The question here is at which biaxial strain in the (010) plane the mean nearest-neighbour distance of Al3Ga2InN6 (Cm) reaches 1.946 Å, within 0.002 Å. We'll answer it with PBE calculations in VASP. Keep in mind that the choices are -2.4, -1.2, 0, +1.2 and +2.4 %. We can't do a run at any other setting.

First try: 0 %, which gives 1.929 Å. We know that stretching a crystal usually moves its atoms apart. With the current value too low, the sensible next step is +2.4 %, and that gives 1.952 Å.

With the target between the runs at 0 % and +2.4 %, +1.2 % is the natural next step. It gives 1.941 Å. We end up between +1.2 % and +2.4 %, two adjacent settings whose results straddle 1.946 Å. Neither is close enough. If we pick the nearer, that's +1.2 % at 1.941 Å, and a straight line between the two results crosses the target at around +1.7 %.